For Cd3Se2S (Cmc2_1), the share of Cd replaced by Mg is sought at which the lattice parameter c equals 6.727 Å within 0.010 Å. The search uses LDA as implemented in SIESTA. Runs may be carried out at 0, 33.3, 66.7, 83.3 and 100 %, and at no other settings.

The search begins at 100 %, where the value is 6.621 Å. The first run was made at one end of the range of settings, and its value came out too low. Only settings on one side of it therefore remain, so 66.7 % was run next, giving 6.731 Å. This run, at 66.7 %, gives 6.731 Å, which is close enough to 6.727 Å. The search took two runs.